The aim is to find the strain along [001] under uniaxial stress that gives PtSnS4 (C2/m) a mean nearest-neighbour distance of 2.457 Å, to within 0.001 Å. Runs with PET-OMat-S+D3(BJ) in UPET settle the question. Runs are available only at the following settings: -1.5, 0, +1.5 and +3 %.

The first run, at +3 %, gives 2.462 Å. The value so far is too high. Since stretching a crystal usually moves its atoms apart, the next setting to try is +1.5 %, and it gives 2.457 Å. This is close enough to 2.457 Å, so no further runs are needed.